Using SevenNet 0.13.0 with SevenNet-l3i5, we search for the biaxial strain in the (001) plane giving CaMnF4 (I4/mcm) a volume per atom of 13.1 Å³, within 0.1 Å³. The available settings are -2.4, -1.2, 0, +1.2 and +2.4 %, and runs are limited to these.

A first run at 0 % returns 13.3 Å³. Next comes −2.4 %, chosen because stretching a crystal usually gives it more volume and the value so far is too high. This run gives 12.8 Å³. Next, a linear estimate: about −1.0 %. The nearest available setting is −1.2 %, and it gives 13.1 Å³. That is close enough to the target of 13.1 Å³, and the search stops here.

All runs, in the sequence in which they were carried out, are collected here.

```
strain (%)  volume per atom (Å³)
0                           13.3
−2.4                        12.8
−1.2                        13.1
```